The aim is to identify which of 14 crystals of space group P-43m has a transverse speed of sound of 5.351 km/s, within 0.050 km/s. The transverse speed of sound is calculated for one candidate at a time with PBEsol in VASP 6.6.1.

Earlier calculations provide the volume per atom for every candidate, as shown below.

| candidate | volume per atom (Å³) |
|---|---|
| Li4Zn3CdAs4 | 17.765 |
| In4AsN3 | 18.207 |
| AlIn3As4 | 26.753 |
| Zn4Se3S | 21.584 |
| InB3N4 | 7.986 |
| Lu3YNi4Sb4 | 19.928 |
| Ga3BAs4 | 20.154 |
| LuY3Pt4Sb4 | 22.988 |
| Mg3CdO4 | 12.897 |
| K7NaSe4 | 35.530 |
| Sc3GaN4 | 13.518 |
| KNa7Se4 | 27.292 |
| Nb4FeRu3Sb4 | 18.615 |
| Zn3CdSe4 | 23.823 |

In earlier results for crystals of space group P-43m, the volume per atom and the transverse speed of sound mostly move in opposite directions: a larger volume per atom goes with a lower transverse speed of sound. This trend is used in selecting the next candidate. The search begins with LuY3Pt4Sb4, giving 2.286 km/s. Being below the target, the result points to a smaller volume per atom. For InB3N4 (volume per atom 7.986 Å³), the calculation gave 5.346 km/s. The target of 5.351 km/s is thereby met within the tolerance, and this crystal is identified as the one sought.